Which of these 12 crystals of space group P6_3/mmc has a density of 8.49 g/cm³, within 0.30 g/cm³? We calculate the density one candidate at a time with PET-OMAD-S in UPET 0.3.1. The table gives the known mean atomic mass of each candidate.

| candidate | mean atomic mass (u) |
|---|---|
| Rh5B4 | 61.98 |
| TaC | 96.48 |
| LuYO3 | 62.37 |
| Nb2SbC | 79.90 |
| InAgO2 | 63.67 |
| HfTiSi | 84.81 |
| GaCN2 | 27.44 |
| MgSc2N | 32.06 |
| Hf2InC | 120.95 |
| Hf2Al3C4 | 54.00 |
| Sc2Ge | 54.18 |
| AgB | 59.34 |

Previous calculations on crystals of space group P6_3/mmc show a pattern: where the mean atomic mass is higher, the density is mostly higher as well. This steers our choice.

The search opens with MgSc2N. Its density is 3.08 g/cm³.

The value is too low, so we went for HfTiSi, which has a higher mean atomic mass of 84.81 u. It gives 8.61 g/cm³.

With that, we have found the crystal we wanted, and no further candidates need checking.